Task: find the pressure at which Ge3SnSe3S (Pmm2) has a lattice parameter b of 5.534 Å ± 0.010 Å, using PBEsol in VASP. Runs can be done only at 0, 2, 4 and 8 GPa.

The first run, at 0 GPa, gives 5.644 Å. The current result is too high. Because pressure usually shortens the lattice parameters, the step goes to 4 GPa. It gives 5.532 Å. The result is close enough to 5.534 Å, and the search ends here.